**The transverse speed of sound of crystals with the Heusler structure and the search for a set value**

Goal: a transverse speed of sound of 3.8 km/s, within 0.1 km/s. Candidates: 12 crystals with the Heusler structure. Method: LDA in VASP 6.6.1, one candidate per run.

From earlier calculations, the mean nearest-neighbour distance of each candidate is known:

\begin{tabular}{lr}
\hline
candidate & mean nearest-neighbour distance (Å) \\
\hline
MnCo2Ge & 2.428 \\
LiIr2Si & 2.486 \\
LiCo2Si & 2.320 \\
Ti2MnCr & 2.539 \\
LiAlAu2 & 2.666 \\
TiNbRu2 & 2.663 \\
MnCrAl2 & 2.531 \\
MnCo2Si & 2.387 \\
LiIn2Ir & 2.770 \\
ScInCu2 & 2.706 \\
AlOs2Mo & 2.632 \\
TiAlNi2 & 2.500 \\
\hline
\end{tabular}

Earlier results for crystals with the Heusler structure show that a larger mean nearest-neighbour distance mostly goes with a lower transverse speed of sound. This guides the choice. The first candidate is TiAlNi2. Its transverse speed of sound comes out at 3.3 km/s. Too low. We move to a smaller mean nearest-neighbour distance and pick MnCo2Ge, whose mean nearest-neighbour distance is 2.428 Å. This gives 3.4 km/s. Below the target. Next candidate: MnCo2Si, with a smaller mean nearest-neighbour distance of 2.387 Å. Result: 3.9 km/s. This is the crystal we wanted. It took three runs.